The task is to pick, from 13 films that contain cobalt, a crystal whose net spin moment per atom is 0.72 μB, within 0.05 μB. The net spin moment per atom is computed with PBEsol in GPAW 26.7.0, one candidate after another.

The density of states near the Fermi level values below come from earlier calculations, one for each candidate.

| candidate | crystal structure | film | DOS within 0.2 eV of the Fermi level (states/eV per atom) |
|---|---|---|---|
| Co3Pd(100) | Imm2 | 3.9 Å | 1.15 |
| Al2Co(11-20) | CdI2 type | 5.5 Å | 0.90 |
| AlCoNi(11-20) | P3m1 | 3.9 Å | 1.28 |
| BaCo2As2(101) | I4/mmm | 7.4 Å | 0.57 |
| TiTaCoRu(110) | P4mm | 8.6 Å | 0.83 |
| CoCu(001) | Pmmn | 10.0 Å | 0.95 |
| Co2Pd3(111) | – | 11 Å, Co at the surface | 1.22 |
| Co3Cu(100) | I4/mmm | 5.2 Å | 1.36 |
| AlCo2Ir(010) | Immm | 8.2 Å | 1.08 |
| CoNiRu(11-20) | P3m1 | 5.1 Å | 1.68 |
| CoCuSi(110) | – | 8 Å, Cu at the surface | 0.73 |
| CoNiCu2(110) | Pmmm | 4.1 Å | 1.14 |
| Co3Cu2(001) | C2/m | 11.8 Å | 1.03 |

In films that contain cobalt, the density of states near the Fermi level and net spin moment per atom have tended to move together in earlier results: a higher density of states near the Fermi level mostly means a larger net spin moment per atom. That guides the search.

I started with Co3Cu2(001), whose net spin moment per atom comes out as 0.98 μB.

This is too high. Going to a lower density of states near the Fermi level leads to TiTaCoRu(110), at 0.83 states/eV per atom, which gives 0.14 μB.

A linear estimate based on the last two results points to a density of states near the Fermi level of around 0.97 states/eV per atom. I took CoCu(001), whose density of states near the Fermi level of 0.95 states/eV per atom is closest, and got 0.75 μB.

With this result the crystal counts as a match for 0.72 μB, and no further candidates need to be checked.